Screening crystals of four elements by minimum direct gap

Target: a minimum direct gap of 4.04 eV, within 0.10 eV. The candidates are 12 crystals of four elements. We run r2SCAN+SOC calculations in VASP, one crystal after another. We did not relax the structures again here. They had already been relaxed with r2SCAN. We list the mean atomic mass of each candidate, which is already known.

| candidate | mean atomic mass (u) |
|---|---|
| Al3GaSbAs3 (R3m) | 62.15 |
| TiPt2SnS8 (C2/m) | 67.77 |
| SrCaSn2O6 (P4/mmm) | 46.11 |
| LaLuAl2O6 (P4/mmm) | 46.38 |
| LiYRhSb (F-43m) | 80.13 |
| Be3HgSe2S2 (Pmm2) | 56.21 |
| LiLuRhSb (F-43m) | 101.64 |
| TaAlPb2O6 (P4/mmm) | 71.83 |
| LiScRhSb (F-43m) | 69.14 |
| LaYAl2O6 (P4/mmm) | 37.78 |
| AlCdSbS (R3m) | 73.30 |
| TiMnAlPt (F-43m) | 81.22 |

Among crystals of four elements, a higher mean atomic mass mostly goes with a smaller minimum direct gap. This comes from earlier results. It helps us pick the next candidate.

First up is TiMnAlPt, with a minimum direct gap of 0.67 eV.

This is too low. So we pick a crystal with a lower mean atomic mass: LaYAl2O6, at 37.78 u. It gives 4.04 eV.

The result is close enough to the target. So this crystal is the one we wanted.